# Density of RuP2 (Pnnm) as a function of pressure

The target is a density of 6.540 g/cm³ for RuP2 (Pnnm), with a tolerance of 0.020 g/cm³. The setting varied is pressure, and each point is calculated with PBEsol in VASP. Only 0, 4, 8 and 12 GPa can be used as settings for the runs.

The first run, at 0 GPa, gives 6.318 g/cm³. The search moves to 8 GPa, because the value is too low and pressure raises the density. The result there is 6.549 g/cm³.

This meets the target within the tolerance, which ends the search. Interpolation between the runs puts the exact value of 6.540 g/cm³ at about 7.69 GPa.